We look for the pressure that gives ZrSiC2 (R3m) a maximum zone-centre phonon frequency without LO shift of 790.38 cm⁻¹, to within 5.00 cm⁻¹. Each run is a PBEsol calculation in GPAW 26.7.0. Each run must use one of the listed settings. These are 0, 5, 10 and 20 GPa.

The first run, at 0 GPa, gives 760.66 cm⁻¹.

At the end of the range, the first run gave a value that is too low. That leaves settings on one side only. Next is 5 GPa, which gives 788.89 cm⁻¹.

Close enough. The target of 790.38 cm⁻¹ is reached, and the search ends after two runs.